# A screen of crystals that contain aluminium for a chosen volume per atom

Among 11 crystals that contain aluminium, we looked for one with a volume per atom of 17.3 Å³, within 0.6 Å³. The volume per atom was calculated with r2SCAN in VASP 6.6.1, candidate by candidate.

The table below lists the known mean atomic mass of each candidate.

| candidate | mean atomic mass (u) |
|---|---|
| Al8As5P3 (Amm2) | 42.7 |
| NbAlPb2O6 (Fm-3m) | 63.0 |
| Al5GaN6 (Amm2) | 24.1 |
| KNaAlGaTe4 (I222) | 83.6 |
| Al5Sb2P3 (R3m) | 47.1 |
| Ga3AlN4 (C2/m) | 36.5 |
| AlCuMo2Se8 (P2) | 76.2 |
| AlCo6P4 (P-6m2) | 45.9 |
| Al2BP3 (I-4m2) | 26.3 |
| AlGaIn2AsP3 (Cm) | 61.8 |
| TiAl2Ru3 (P4/mmm) | 67.5 |

We relied on a trend seen in crystals that contain aluminium. Where the mean atomic mass was higher, the volume per atom was mostly larger too. The next candidate was picked on that basis.

1. A first calculation on Al8As5P3 gave a volume per atom of 21.9 Å³.
2. The result was above the target. We chose Al2BP3, whose mean atomic mass was lower at 26.3 u. It gave 17.4 Å³.

That was within the tolerance, so this crystal was the one sought. No more crystals were tried.